For NaLiFe2P2 (P4mm), we search for the biaxial strain in the (001) plane that brings the volume per atom to 14.687 Å³, accepting any result within 0.010 Å³. All runs use PBEsol in VASP 6.6.1. Runs are available at -1, -0.5, 0, +0.5 and +1 % and at no other settings.

At 0 %, the starting point, the calculation yields 14.729 Å³.

The value obtained so far is too high. Since stretching a crystal usually gives it more volume, the next run uses -0.5 %, which gives 14.662 Å³. No setting reaches the target of 14.687 Å³. It lies between the results for the neighbouring settings -0.5 % and 0 %, but neither is within the tolerance. The closest is -0.5 %, with 14.662 Å³. A straight line between the two results would reach the target at about -0.31 %.